We have 12 crystals of space group Pm. We want one with a maximum zone-centre phonon frequency without LO shift of 3674.6 cm⁻¹, give or take 20.0 cm⁻¹. Each candidate is calculated separately with MACE-MPA-0 in MACE 0.3.16.

We start from what earlier calculations give us. That is the mean nearest-neighbour distance of every candidate, listed below.

\begin{tabular}{lr}
\hline
candidate & mean nearest-neighbour distance (Å) \\
\hline
Ni6PdPtSi8 & 2.311 \\
TaNb2SbO10 & 1.918 \\
HfTi2NbO8 & 1.982 \\
NaAgH2O2 & 1.472 \\
Al3In3Co2Au2 & 2.551 \\
Al4Ni3Pt & 2.446 \\
YSc4In3N8 & 2.270 \\
CuSnO2 & 2.046 \\
MgCdCu2O4 & 1.995 \\
YSc4InN6 & 2.259 \\
Al3Ga2InP6 & 2.394 \\
V3Mn3Sn2 & 2.504 \\
\hline
\end{tabular}

We can lean on earlier results for crystals of space group Pm. In those, the maximum zone-centre phonon frequency without LO shift is mostly lower where the mean nearest-neighbour distance is larger. So we pick candidates with that in mind.

First up is HfTi2NbO8, which gives 690.6 cm⁻¹. That is too low. So we want a crystal whose mean nearest-neighbour distance is smaller. We take NaAgH2O2, with a mean nearest-neighbour distance of 1.472 Å. It gives 3668.1 cm⁻¹. This meets 3674.6 cm⁻¹ within the tolerance. So the search has found its crystal.